Question: at which biaxial strain in the (0001) plane does the effective hole mass of La2SO2 (P-3m1) reach 1.81 mₑ, within 0.02 mₑ? Answered by calculations with r2SCAN in VASP. Only the settings 0, +0.8, +1.6 and +2.4 % are available for calculation.

First run, at 0 %: 1.58 mₑ. Since the first run already sat at an end of the range and came out too low, every remaining candidate lies on one side of it. Next: +1.6 %. Result: 1.81 mₑ. The result lies within the tolerance around the target 1.81 mₑ. The search stops after two runs.